Among 14 crystals that contain manganese, the search looks for a volume per atom of 27.6 Å³, within 0.7 Å³. Each candidate is calculated in turn with PBEsol in VASP.

Already available for all candidates is the mean atomic mass:

| candidate | structure | mean atomic mass (u) |
|---|---|---|
| MgMn3Se4 | P-4m2 | 63 |
| La4Mn3CoSi4 | Pmm2 | 74 |
| Mn3Zn4Re | P4/mmm | 77 |
| Mn4Se3S | P-43m | 61 |
| Mn2GaAu | P4/mmm | 94 |
| Ca2ZrMnBi4 | P-4m2 | 133 |
| Mn2P | P-62m | 47 |
| MnIn2SnTe4 | I-42m | 114 |
| MnNi2Sb | P6_3/mmc | 74 |
| MnFe2Ni3 | C2/m | 57 |
| Hf2MnCo | Heusler | 118 |
| MnCrAs2 | Pmc2_1 | 64 |
| MnNi3F8 | P2/m | 32 |
| MnFe2 | Cmme | 56 |

Earlier results show a pattern for crystals that contain manganese. Those with a higher mean atomic mass mostly also have a larger volume per atom, which guides the next pick.

The search starts with Mn2GaAu, which gives 14.5 Å³. Below the target. A higher mean atomic mass is tried with Ca2ZrMnBi4 (133 u), which gives 27.2 Å³. That matches the target of 27.6 Å³, so this is the crystal sought. The search ends after two runs.